This search varies the biaxial strain in the (001) plane for C (diamond) until its phonon-limited hole mobility at 300 K in the strained plane comes within 50.00 cm²/(V s) of 3764.36 cm²/(V s). Each run uses PBEsol in Quantum ESPRESSO. The mobility also draws on other calculations: HSE06 bands from VASP, and GGA electron–phonon couplings from Quantum ESPRESSO. Runs are possible only at -2.25, -1.5, -0.75 and 0 %.

At 0 %, the first result is 2599.80 cm²/(V s). The first run uses the setting at one end of the range and gives a value that is too low. Only settings on one side remain, so −1.5 % comes next. It gives 3627.80 cm²/(V s). The step moves toward the target but stops short, so we go further, to −2.25 %, and obtain 3761.12 cm²/(V s). The setting −2.25 % meets the target with 3761.12 cm²/(V s).

In order of execution, the runs are as follows.

\begin{tabular}{lr}
\hline
strain (\%) & phonon-limited hole mobility at 300 K in the strained plane (cm²/(V s)) \\
\hline
0 & 2599.80 \\
-1.5 & 3627.80 \\
-2.25 & 3761.12 \\
\hline
\end{tabular}